For AlIn2SbAs2 (P3m1), the aim is a volume per atom of 29.148 Å³, within 0.060 Å³. The question is what biaxial strain in the (0001) plane gets there, and MACE-MPA-0 calculations in MACE answer it. Runs are possible at -2.4, -1.6, -0.8 and 0 %, and at no other settings.

At 0 %, the starting point, the result is 29.348 Å³. The result so far is too high, and physics points the way: stretching a crystal usually gives it more volume. Moving accordingly to -1.6 % gives 28.737 Å³. By a linear estimate from the last two runs, the target lies near -0.52 %. The run at -0.8 %, the nearest setting available, gives 29.034 Å³. Here the search comes up empty. Results for the neighbouring settings -0.8 % and 0 % enclose the target of 29.148 Å³, but both miss the tolerance. Closest is -0.8 %, at 29.034 Å³, and a straight line between the two results meets the target near -0.51 %.